At which biaxial strain in the (001) plane does the strain normal to the plane of FePd3 (Cu3Au type) come to −1.6 %, give or take 0.3 %? We answer this with PET-OMat-S runs in UPET. The available settings are limited to -2.4, -1.2, +1.2 and +2.4 %, and the answer must be sought among these.

We started at −1.2 % and got 1.4 %. The value so far is too high. Since a crystal that is stretched in a plane usually gets thinner across it, the next run uses +1.2 %, which gives −1.5 %. Close enough to −1.6 %, so we're done.